We determine, through calculations with PBE in VASP, the strain along [010] under uniaxial stress at which the minimum direct gap of TiO2 (Pbca) equals 2.307 eV within 0.005 eV. Runs were possible at -3, -1.5, 0, +1.5 and +3 % and at no other settings, which limits the question to these points.

A first calculation at 0 % gives 2.337 eV. The value is too high. Because one run cannot indicate the direction, a second one at +1.5 % is needed, and it gives 2.361 eV. Following a linear estimate of about -1.9 % from the last two runs, we take the closest available setting, -1.5 %, which gives 2.308 eV. The result falls within the tolerance, which ends the search after three runs.

For reference, the runs discussed so far are gathered below in the sequence in which they were performed.

```json
[
  {"strain (%)": 0, "minimum direct gap (eV)": 2.337},
  {"strain (%)": 1.5, "minimum direct gap (eV)": 2.361},
  {"strain (%)": -1.5, "minimum direct gap (eV)": 2.308}
]
```